### Choosing the biaxial strain in the (0001) plane to tune the volume per atom of NaMgP (P6_3mc)

Using VASP 6.6.1 and LDA, we sought the biaxial strain in the (0001) plane at which the volume per atom of NaMgP (P6_3mc) comes to 23.938 Å³, with a tolerance of 0.060 Å³. Runs are available only at 0, +0.75, +1.5 and +2.25 %.

The first run, at 0 %, gives 23.476 Å³. The current value is too low. Stretching a crystal usually gives it more volume, so +0.75 % is the next choice, and it gives 23.771 Å³. A straight line through the last two runs reaches the target near +1.17 %. The nearest available setting, +1.5 %, gives 24.061 Å³. The search ends without a match. The target, 23.938 Å³, lies between the results for the neighbouring settings +0.75 % and +1.5 %, yet both miss it by more than the tolerance. +1.5 % comes closest, at 24.061 Å³. Linear interpolation puts the target near +1.18 %.